Calculations with PBEsol, performed in VASP 6.6.1, are used to find the strain along [111] under uniaxial stress at which LaOs4As12 (Im-3) has a volume per atom of 18.269 Å³, allowing a deviation of 0.009 Å³. Calculations are available only at the settings -2.4, -1.6, -0.8 and 0 %.

Starting at 0 %, the calculation produces 18.338 Å³. At this stage the value was too high. It is known that stretching a crystal usually gives it more volume. The search therefore turned to −0.8 %, and the result was 18.274 Å³. This meets the target of 18.269 Å³ within the tolerance, and the search concludes after two runs.